**Setting the lattice parameter a of MgCdS2 (Cm) by adjusting the share of S replaced by Te**

This section determines the share of S replaced by Te for which MgCdS2 (Cm) attains a lattice parameter a of 13.52 Å, to within 0.09 Å, using r2SCAN0 calculations in the unnamed code. For this question, the available settings are 0, 25, 50, 75 and 100 %. Runs at any setting in between cannot be made.

Starting at 100 %, the calculation returns 15.21 Å.

With the first run at an extreme setting and its value too high, all remaining choices lay on one side. Of these, 75 % was taken next. Its result was 14.75 Å.

By a linear estimate from the two most recent runs, the target lies at about 8 %. The calculation at the nearest available setting, 0 %, gives 13.49 Å.

With this result the target of 13.52 Å is met within the tolerance, and the search ends.

The runs discussed so far are summarised in the table below, which keeps the order in which they were performed.

```
share replaced (%)  a (Å)
100                 15.21
75                  14.75
0                   13.49
```